Screening crystals that contain indium by longitudinal speed of sound

The search covers 13 crystals that contain indium, looking for a longitudinal speed of sound of 4.23 km/s give or take 0.20 km/s. Each candidate is calculated in turn, with PET-OMat-S in UPET.

From earlier calculations, the candidates have the following values of volume per atom.

| candidate | structure | volume per atom (Å³) |
|---|---|---|
| Al3In3SbAs2P3 | Pm | 25.7 |
| Ga2InSbN2 | I-4m2 | 18.4 |
| ScIn2N3 | P3m1 | 15.6 |
| AlInB2N4 | P-4m2 | 9.2 |
| In3AgAs2Te2 | P-4m2 | 32.2 |
| Ga2InAsP2 | Cc | 23.5 |
| In4AgAu | P4/mmm | 25.2 |
| Y2Ga9InN12 | P1 | 13.1 |
| Sc2AlInN4 | Fmmm | 11.2 |
| InP | zinc blende | 26.5 |
| Al3In2Bi5 | R3m | 36.2 |
| AlIn4AuAs5P | Cm | 27.2 |
| Al2GaIn2N5 | Imm2 | 12.8 |

Earlier results for crystals that contain indium show that those with a larger volume per atom mostly have a lower longitudinal speed of sound. This guides the choice here, though the rule is drawn from crystals that contain indium only.

The first candidate is Al3In2Bi5, with a longitudinal speed of sound of 3.00 km/s.

Since the value is too low, In3AgAs2Te2 is chosen for its smaller volume per atom of 32.2 Å³. Its result is 3.45 km/s.

A straight line through the two latest results meets the target at a volume per atom of about 25.3 Å³. In4AgAu (25.2 Å³) is the nearest still untried, and it gives 2.87 km/s.

In4AgAu does not follow the guide: its result is further off. Volume per atom alone does not decide the matter, and the search continues. Since the value is too low, ScIn2N3 is chosen for its smaller volume per atom of 15.6 Å³. Its result is 5.90 km/s.

On a linear estimate the target needs a volume per atom of about 20.9 Å³. Among the remaining candidates, Ga2InSbN2 is closest at 18.4 Å³. Its result is 4.16 km/s.

Having found the crystal that meets the target, the search stops after five runs.